## Searching crystals that contain magnesium for a wanted band gap

Among 12 crystals that contain magnesium, we are looking for one whose band gap is 2.4 eV, to within 0.2 eV. Each candidate is calculated in turn with GLLB-SC in GPAW. The structures used here come from an earlier relaxation with r2SCAN. The following table gives the known mean atomic mass for every candidate.

```
candidate,mean atomic mass (u)
Mg3ZnSe4 (P-43m),57
Mg4CBr4 (I4/mmm),48
MgZnCd2Te4 (Cm),103
MgSc4ZnO8 (F-43m),28
Mg3ZnSe2S2 (Cm),45
Mg3HgF8 (P2/m),35
Mg4TiSnO8 (F-43m),28
MgCdSe2 (R-3m),74
MgHgS2 (R3m),72
MgCdSeS (Pmm2),62
Mg2ZnO3 (P-3m1),27
MgZn2Se3 (P3m1),65
```

Earlier results for crystals that contain magnesium show that those with a higher mean atomic mass mostly have a smaller band gap. We use this to guide the choice among the candidates.

The first candidate is MgCdSe2, and its band gap comes out at 1.7 eV. Too low. The next candidate should have a lower mean atomic mass, so we pick MgZn2Se3, with 65 u, and get 2.7 eV. Joining the last two results with a straight line points to a mean atomic mass of about 68 u. Among the remaining crystals, MgHgS2 is closest with 72 u. It yields 1.8 eV. After three runs, we have to stop here. The results and the search rule point to a mean atomic mass somewhere from 65 u to 72 u, and no candidate we have not yet tried lies in that window. The nearest we came was MgZn2Se3's value of 2.7 eV.